We ask at which pressure the band gap of Ca3HfTiO7 (I4mm) reaches 2.52 eV, within 0.01 eV. LAK calculations in VASP answer this. Before these calculations, all structures had been relaxed with r2SCAN. Calculations are available only at 0, 4, 8, 12 and 16 GPa.

A first run at 0 GPa yields 2.33 eV. The search began at an end of the available settings. That result falls short of the target. The next candidate is 8 GPa, on the only side left. It yields 2.46 eV. A linear estimate from the last two runs gives about 11.7 GPa. We run at 12 GPa, the closest setting, and obtain 2.52 eV. This is within the tolerance of the target, so the search stops.

The table below lists all runs in the order in which they were made.

| pressure (GPa) | band gap (eV) |
|---|---|
| 0 | 2.33 |
| 8 | 2.46 |
| 12 | 2.52 |